I looked for the strain along [11-20] under uniaxial stress that brings the transverse strain of TaVCN (P31m) to 0.15 %, within 0.03 %, using PBEsol in Quantum ESPRESSO and trying one setting after another. Runs are possible only at -1.5, -0.75, +0.75 and +1.5 %, so that is the set of settings to choose from.

The first setting was -1.5 %, with a result of 0.34 %. Since the value was too high and a crystal that is stretched in one direction usually shrinks across it, the sensible next step was -0.75 %. It gave 0.17 %. Since this lies within the tolerance, the search was complete after two runs.